Calculations with PBEsol in Quantum ESPRESSO are used to find at which strain along [111] under uniaxial stress the volume per atom of BeTe (zinc blende) comes to 22.187 Å³, within 0.010 Å³. Runs are possible only at -1, -0.5, 0, +0.5 and +1 %.

First run: 0 %, giving 22.038 Å³.

The current result is too low. It is known that stretching a crystal usually gives it more volume. This points to +0.5 %, which gives 22.110 Å³.

A straight line through the last two runs reaches the target at about +1.03 %. The nearest available setting is +1 %. It gives 22.183 Å³.

This is within the tolerance, so the search ends.